Which of the crystals that contain platinum has the desired mean nearest-neighbour distance

Which of 12 crystals that contain platinum has a mean nearest-neighbour distance of 2.5532 Å, within 0.0100 Å? To answer this, rev-vdW-DF2 calculations are run in VASP 6.6.1 on one candidate after another. The mean atomic mass of every candidate is already known and is listed in the following table.

```
candidate           mean atomic mass (u)
TaPt2Se6 (P-3m1)                   116.1
PtReTe2Se2 (Pm)                    132.4
TaPt2SnS8 (P2/m)                    78.9
HfPtS4 (P2/m)                       83.6
NbPtTe2S2 (P2/m)                   101.2
V2PtSnSe8 (P3m1)                    87.3
TaPt2SnTe8 (P2/m)                  142.6
PtMoTe4 (C2/m)                     133.6
TaPt2Te3Se3 (P3m1)                 132.3
MnPt3 (Cu3Au type)                 160.0
PtSeS (R3m)                        102.0
PtSn4 (Ccce)                       134.0
```

Earlier results for crystals that contain platinum indicate that a higher mean atomic mass mostly goes together with a larger mean nearest-neighbour distance. The choice of candidates was based on this.

As a starting point, PtReTe2Se2 is calculated, giving a mean nearest-neighbour distance of 2.5706 Å.

This is too high, so a crystal with a lower mean atomic mass is tried next: TaPt2Te3Se3, whose mean atomic mass is 132.3 u. It gives 2.6331 Å.

With TaPt2Te3Se3, the result moved in the direction opposite to the one suggested by the mean atomic mass. The rule of thumb is thus only approximate, and the search proceeds. With the result too high, PtSeS is chosen next for its lower mean atomic mass of 102.0 u. It gives 2.4568 Å.

A linear estimate from the two most recent results places the target near a mean atomic mass of 118.6 u. Among the crystals left, TaPt2Se6, with 116.1 u, is closest and yields 2.5570 Å.

With this result the search is complete: this crystal is the one that was looked for, and it took four runs to find it.